Target for this search: a mean nearest-neighbour distance of 1.868 Å for Zn2SiSnO6 (R3), within 0.001 Å, set by choosing the biaxial strain in the (11-20) plane. The runs are done with PET-MAD-S 1.6 in UPET. For now, the runs are limited to the settings 0, +1, +2 and +3 %.

The search begins at 0 %, which gives 1.864 Å.

So far the result is too low. It is known that stretching a crystal usually moves its atoms apart. Following this, the search moves to +2 % and obtains 1.872 Å.

A straight line through the last two runs reaches the target at about +1.0 %. The nearest available setting is +1 %, which gives 1.868 Å.

This lies within the tolerance, so the search ends here.